Screening of crystals that contain phosphorus by formation energy

The question is which of 12 crystals that contain phosphorus has a formation energy of -0.53 eV/atom, within 0.06 eV/atom. Candidates were calculated one after another with PBE using SIESTA 5.4.2. Known values of mean atomic mass for the candidates are given in the table.

| candidate | structure | mean atomic mass (u) |
|---|---|---|
| Sr2Ca2AsPBr2 | I4/mmm | 65 |
| Al2PCl | Pmn2_1 | 30 |
| Al4In4Sb3AsP4 | R3m | 71 |
| Al3Ga2In2P7 | I-4m2 | 48 |
| RbInPbP2 | P-4m2 | 94 |
| Cs2NbAsP | Immm | 93 |
| CrP | Pnma | 41 |
| Ga4In4SbAs5P2 | Fmm2 | 81 |
| Ga5AsP4 | I-4m2 | 55 |
| Si2P2O | I4/mmm | 27 |
| TaPO5 | C2/c | 42 |
| NbVP2 | Imm2 | 51 |

The selection was guided by earlier results for crystals that contain phosphorus, in which a higher mean atomic mass is mostly accompanied by a higher formation energy. A value of -0.63 eV/atom was obtained for the first candidate, Al2PCl. As the value fell short of the target, CrP, whose mean atomic mass is higher at 41 u, was calculated next and gave -0.53 eV/atom. This crystal was therefore identified as the one sought, after two runs.